### Finding the pressure that gives CdTe (zinc blende) a desired density

For CdTe (zinc blende), the pressure is sought at which its density comes to 5.74 g/cm³, within 0.03 g/cm³, by means of SevenNet-l3i5 calculations performed with SevenNet. Calculations are available only at 0, 1, 2 and 4 GPa, so the answer can be given only in terms of these settings.

At 4 GPa, the initial run produces 6.01 g/cm³.

The value obtained so far is too high, and since pressure raises the density, the next run was placed at 2 GPa, which gave 5.76 g/cm³. With this value inside the tolerance, the search is complete, having taken two runs in total.